A wanted density of states near the Fermi level sought among films with (11-20) faces that contain gold

The search concerns 10 films with (11-20) faces that contain gold, of which one with a density of states near the Fermi level of 0.27 states/eV per atom (within 0.02 states/eV per atom) is wanted. Each density of states near the Fermi level is calculated separately with PBE in GPAW.

The candidates are listed below together with their mean nearest-neighbour distance, taken from earlier calculations.

\begin{tabular}{lrrr}
\hline
candidate & crystal structure & film & mean nearest-neighbour distance (Å) \\
\hline
InAgAu3(11-20) & P3m1 & 4.6 Å & 2.81 \\
AuGe2SbTe5(11-20) & P3m1 & 8.5 Å & 2.76 \\
ScAuGe(11-20) & P6\_3mc & 4.4 Å & 2.71 \\
LiAuSn(11-20) & P6\_3/mmc & 9.5 Å & 2.81 \\
Ni2Au5Pd3(11-20) & – & 7 Å, Ni at the surface & 2.66 \\
Ag2Au5Pd3(11-20) & – & 7 Å, Ag at the surface & 2.84 \\
FeAuSe2(11-20) & R3m & 4.1 Å & 2.43 \\
CoAuAs2(11-20) & P-3m1 & 5.8 Å & 2.41 \\
AgAu(11-20) & R-3m & 4.4 Å & 2.87 \\
AuSbTe2(11-20) & R3m & 8.3 Å & 2.74 \\
\hline
\end{tabular}

Earlier results for films with (11-20) faces that contain gold show that a larger mean nearest-neighbour distance mostly goes with a lower density of states near the Fermi level. This is used to guide the choice.

The search starts with FeAuSe2(11-20), giving 1.09 states/eV per atom.

Too high a value is obtained, so the search moves to a larger mean nearest-neighbour distance. For AgAu(11-20), with 2.87 Å, the result is 0.27 states/eV per atom.

This crystal matches the target of 0.27 states/eV per atom, and the search is stopped.